The question is which of 13 films with (001) faces has an electron affinity of 3.2 eV, within 0.1 eV. The electron affinity is calculated for one candidate at a time with PBE in GPAW. Earlier calculations provide the band gap for every candidate. These values are given in the following table.

| candidate | crystal structure | film | band gap (eV) |
|---|---|---|---|
| ZrTiO4(001) | P2/c | 7.7 Å | 2.5 |
| AlN(001) | rock salt | 8.1 Å | 3.2 |
| ZrSO(001) | P2_13 | 5.7 Å | 2.3 |
| TiS2(001) | Fd-3m | 9.8 Å | 0.2 |
| CdSe2(001) | Pa-3 | 13.5 Å | 0.6 |
| AgCl(001) | rock salt | 11.2 Å | 1.1 |
| ZrGeO4(001) | I4_1/a | 8.0 Å | 3.6 |
| SnF2(001) | P4_12_12 | 19.3 Å | 3.3 |
| HfO2(001) | P2_1/c | 13.2 Å | 3.8 |
| SnSe(001) | rock salt | 12.1 Å | 0.5 |
| BaF2(001) | Pnma | 8.0 Å | 5.9 |
| Mg2ZnO3(001) | Immm | 4.5 Å | 0.4 |
| ZnO(001) | rock salt | 8.7 Å | 0.7 |

Earlier results show a trend for films with (001) faces: those with a larger band gap mostly have a smaller electron affinity. Candidates are chosen with this in mind.

1. Beginning with SnF2(001), the calculation yields an electron affinity of 2.4 eV.
2. Because the result lies below the target, the choice falls on a crystal with a smaller band gap, namely ZrSO(001) (2.3 eV). The calculated value is 3.2 eV.

This crystal is therefore the one sought, and the search ends here.